Finding the biaxial strain in the (001) plane that gives HfTi2NbO8 (Pmmm) a chosen density

At which biaxial strain in the (001) plane does the density of HfTi2NbO8 (Pmmm) reach 5.87 g/cm³ within 0.01 g/cm³? Determined by calculations with r2SCAN in GPAW. Of all settings, only -1, 0, +1 and +2 % can be used for runs.

At 0 % the value is 6.05 g/cm³. As stretching a crystal usually lowers its density, a value that is too high points to +1 %. That run gives 5.96 g/cm³.

A straight line through the last two results points to about +2.0 %. The nearest setting, +2 %, gives 5.87 g/cm³. That matches 5.87 g/cm³ within tolerance, and the search stops here, after three runs.